For La2SO2 (P-3m1), the biaxial strain in the (0001) plane that gives a band gap of 4.46 eV, within 0.01 eV, is sought here with HSE06@PBE in GPAW. PBEsol was used beforehand to relax the crystal structures. The accessible settings are limited to 0, +1.5, +3 and +4.5 %, and no intermediate values can be run.

Starting at 0 %, the result is 4.43 eV. With the first run at the end of the available range and its result too low, all remaining candidates lie on one side. +3 % is tried next and gives 4.49 eV. Next, a linear estimate through the last two runs gives about +1.5 %, so the run is made at +1.5 %, the nearest available. It gives 4.46 eV. This is within the tolerance of the target, and the search ends.